Here we search 9 crystals of space group Pm-3m that contain boron for a density of states near the Fermi level of 0.142 states/eV per atom within 0.030 states/eV per atom. We run PBEsol calculations in GPAW, one candidate after the other.

From earlier calculations we already know the mean nearest-neighbour distance of every candidate. These values are collected in the following table.

| candidate | mean nearest-neighbour distance (Å) |
|---|---|
| YRh3B | 2.252 |
| Sc3BBi | 2.505 |
| Sc3TlB | 2.506 |
| LuRh3B | 2.237 |
| Sc3InB | 2.508 |
| AlFe3B | 2.052 |
| YB6 | 1.816 |
| Ga3InB | 2.413 |
| LaB6 | 1.846 |

The search is guided by a trend seen in earlier results for crystals of space group Pm-3m that contain boron, where a larger mean nearest-neighbour distance mostly goes with a higher density of states near the Fermi level.

Our first calculation is for AlFe3B, with a result of 0.726 states/eV per atom. That is too high, so we turn to a crystal with a smaller mean nearest-neighbour distance: YB6, with 1.816 Å. It gives 0.120 states/eV per atom. This crystal is the one we were looking for, since its result lies within the tolerance of the target.